In this example we search among 13 crystals that contain oxygen. The goal is a mean nearest-neighbour distance of 2.03 Å, within 0.02 Å. We run LDA calculations in VASP 6.6.1, one candidate after another.

The mean atomic mass does not need to be calculated. The table below gives it for every candidate.

| candidate | mean atomic mass (u) |
|---|---|
| Si3SnO8 (C2/m) | 27.58 |
| YTaO4 (P-4m2) | 55.64 |
| ZrTiSn2S2O4 (I4mm) | 50.46 |
| CsKO (half-Heusler) | 62.67 |
| ZrPbBi2O6 (R3) | 81.24 |
| Lu2O3 (P-3m1) | 79.59 |
| TaAlGe2O6 (Fm-3m) | 44.92 |
| CaCdO2 (P4/nmm) | 46.12 |
| La2YAlO6 (C2/m) | 48.97 |
| ZrHfO4 (P2_1) | 55.62 |
| SeO3 (R-3c) | 31.74 |
| CdHgO2 (P4/nmm) | 86.25 |
| Sc2TiZnO6 (R3) | 29.92 |

For crystals that contain oxygen, a higher mean atomic mass mostly goes with a larger mean nearest-neighbour distance. Earlier results show this. It helps us pick the next candidate.

First we calculate SeO3. The result is 1.81 Å. The result is below what we want. We turn to CaCdO2, which has a higher mean atomic mass of 46.12 u. Its calculation gives 2.31 Å. A straight line through the last two results puts the target at a mean atomic mass of about 38.07 u. Of the remaining candidates, TaAlGe2O6 comes nearest (44.92 u), and it gives 2.03 Å. This is the crystal we were looking for. The search stops here.